The biaxial strain in the (001) plane at which SiO2 (C222_1) attains a prescribed in-plane stress

At which biaxial strain in the (001) plane does SiO2 (C222_1) reach an in-plane stress of 0.560 GPa, within 0.100 GPa? This is answered with PBE calculations in ABINIT. Only the settings -2, -1, +1 and +2 % are available for calculation.

At +2 %, the first run yields 1.247 GPa.
The search has so far given a value that is too high. We used the fact that more stretching needs more tensile stress to choose the next setting. That setting is +1 %. The result is 0.627 GPa.
This result matches the target of 0.560 GPa within the tolerance. The search ends here, after two runs.